The biaxial strain in the (001) plane needed for a chosen in-plane stress in RhBi2 (P2_1/c)

For RhBi2 (P2_1/c), which biaxial strain in the (001) plane brings the in-plane stress to 4.90 GPa, within 0.50 GPa? We calculate it with PBEsol, using VASP. The settings we can actually compute are -3, -1.5, +1.5 and +3 %, and no others.

The first calculation is at -3 %, and it gives -5.81 GPa.

We are too low at the moment. We know that more stretching needs more tensile stress. That points to +1.5 %, which gives 2.64 GPa.

From the last two runs, a straight line gives about +2.7 %. Closest available is +3 %, which gives 4.92 GPa.

The result matches 4.90 GPa within the tolerance, which ends the search after three runs.